The question is at which pressure the change in volume per atom of MgAlInO4 (R3m) reaches -1.78 %, within 0.10 %. I answer it with PBEsol calculations in VASP. The available runs cover 1.5, 3, 4.5 and 6 GPa, with nothing in between.

I start at 4.5 GPa and get -2.51 %. The value is too low. With only one run I cannot tell the direction, so I try 6 GPa next and get -3.28 %.

A straight line through the last two results points to about 3.1 GPa. I run 3 GPa, the closest setting available, and it gives -1.71 %. This meets the target -1.78 % within the tolerance, so no further runs are needed.